The aim is to find which of 15 films that contain cadmium has an ionisation energy of 4.780 eV, within 0.050 eV. The ionisation energy is calculated with PBEsol in VASP 6.6.1, one candidate at a time. The following table summarizes the band gap of the candidates, as obtained in earlier calculations.

```
candidate           crystal structure    film  band gap (eV)
Ba2CdAs2(100)                  Cmc2_1   9.1 Å            0.5
Cd2TeSe(11-20)                   P3m1   8.9 Å            1.5
MgCd3Te2S2(11-20)                 R3m   6.5 Å            1.7
CaCd2C3N6(010)                   C2/m  10.7 Å            2.6
MgCd4Te2Se3(11-20)                R3m   4.4 Å            2.1
ZnCd4Se2S3(100)                  Imm2   6.2 Å            1.7
CdCu2SiTe4(100)                 I-42m  15.2 Å            0.6
Cd2AsI(11-20)                     R3m   6.7 Å            1.4
Cd5Te3Se2(100)                  I-4m2   6.7 Å            1.2
ZnCd2Te2S(11-20)                 P3m1   8.6 Å            1.5
Zn2CdHg3Te6(010)                   Cm  20.1 Å            0.6
Be4CdSe2S3(11-20)                 R3m   7.2 Å            2.7
CdSnTeSe(11-20)                   R3m   6.4 Å            1.3
MgCdSe2(010)                   Pmn2_1   8.5 Å            2.1
Ga4CdSb4S(11-20)                  R3m   6.4 Å            0.3
```

Among films that contain cadmium, a larger band gap has mostly gone with a higher ionisation energy in earlier results, and the search makes use of this.

The calculation for Cd2AsI(11-20), the first candidate, gives 5.305 eV. This is too high, so the next candidate should have a smaller band gap: CdCu2SiTe4(100), with 0.6 eV. It gives 5.235 eV. The result lies above the target, so the search turns to Ga4CdSb4S(11-20), whose band gap of 0.3 eV is smaller. Its calculated value is 4.802 eV. That result is within the tolerance, so this is the crystal that was sought.